### Searching films that contain vanadium for a chosen ionisation energy

The question is which of 14 films that contain vanadium has an ionisation energy of 7.097 eV, within 0.100 eV. We calculate the ionisation energy one candidate at a time, with PBEsol in VASP. From earlier calculations we already know the band gap of every candidate. They are collected here.

| candidate | crystal structure | film | band gap (eV) |
|---|---|---|---|
| ScVO4(101) | I4_1/a | 8.8 Å | 2.6 |
| LaYV2O8(100) | I-4m2 | 10.9 Å | 2.8 |
| V2CuO6(100) | P-1 | 10.4 Å | 0.4 |
| TaVO5(010) | P2_1/m | 7.4 Å | 1.7 |
| VBS4(100) | I-4 | 5.1 Å | 0.4 |
| VAlC2(10-10) | P6_3mc | 14.3 Å | 0.0 |
| CaV2O6(110) | C2/m | 10.3 Å | 2.6 |
| V2CdO6(010) | C2/m | 3.5 Å | 2.5 |
| VSbO4(100) | I-4m2 | 3.9 Å | 2.4 |
| NaVO3(001) | C2/c | 8.3 Å | 3.0 |
| YVO4(110) | I4_1/amd | 5.0 Å | 3.1 |
| VGaS4(110) | Cmcm | 5.6 Å | 0.9 |
| V2SO4(010) | – | 12 Å, S at the surface | 1.1 |
| VCrO4(110) | Cmcm | 13.8 Å | 0.2 |

Earlier results for films that contain vanadium show that those with a larger band gap mostly have a higher ionisation energy, and this guides the choice. Our first choice is VCrO4(110). The result is 4.883 eV. That is too low, so we turn to a crystal with a larger band gap: LaYV2O8(100), whose band gap is 2.8 eV. It gives 7.098 eV. LaYV2O8(100) meets the target with 7.098 eV, after two runs.